Which of 11 crystals that contain titanium had an elastic constant C11 of 265.7 GPa, within 8.0 GPa? To find out, we calculated the elastic constant C11 of one candidate at a time, using PET-OMat-S in UPET. Earlier calculations had given us the volume per atom for each candidate. The table below lists them.

| candidate | volume per atom (Å³) |
|---|---|
| Ti3TaC4 (P-43m) | 13.513 |
| TiAgGe (P-62m) | 17.018 |
| TiVMnNi (P4mm) | 12.682 |
| TiTa2NbCo8 (P3m1) | 12.529 |
| Ca2TiCoO6 (P4/mmm) | 11.059 |
| Hf2Ti2N3 (R3m) | 12.072 |
| Ti2NbMoC4 (R3m) | 10.557 |
| TiPdSi (half-Heusler) | 16.887 |
| NaTiNCl (R3m) | 15.249 |
| TiCo6Si2Ge4 (P-6m2) | 12.550 |
| Ti3Co3SiGe2 (P-62m) | 13.469 |

We used a trend seen in earlier results for crystals that contain titanium: those with a larger volume per atom mostly had a lower elastic constant C11. This guided which candidate we picked.

We started with TiPdSi. Its elastic constant C11 was 208.7 GPa. Too low. We moved to a crystal with a smaller volume per atom and chose NaTiNCl, at 15.249 Å³. Its result was 146.5 GPa. The result for NaTiNCl moved away from the target, against the rule of thumb. So the volume per atom was not all that mattered. We continued the search. We were below the target. Following the rule of thumb, we tried TiVMnNi, whose volume per atom of 12.682 Å³ is smaller. The result was 272.4 GPa. That was close enough, and we had found the crystal we were after.